### Tuning the density of GeTe (R3m) by biaxial strain in the (11-20) plane

We search for the biaxial strain in the (11-20) plane that brings the density of GeTe (R3m) to 6.26 g/cm³ within 0.01 g/cm³, using PBEsol in the unnamed code. Runs are available at -0.8, 0, +0.8 and +1.6 % and at no other setting.

A first calculation at +1.6 % gives 6.18 g/cm³.

With the value too low, the study turns to the side that the physics favours, because stretching a crystal usually lowers its density. It runs 0 % and obtains 6.34 g/cm³.

A straight line through the last two runs reaches the target at about +0.80 %. The nearest available setting, +0.8 %, gives 6.26 g/cm³.

With this the search reaches 6.26 g/cm³ within the tolerance and stops.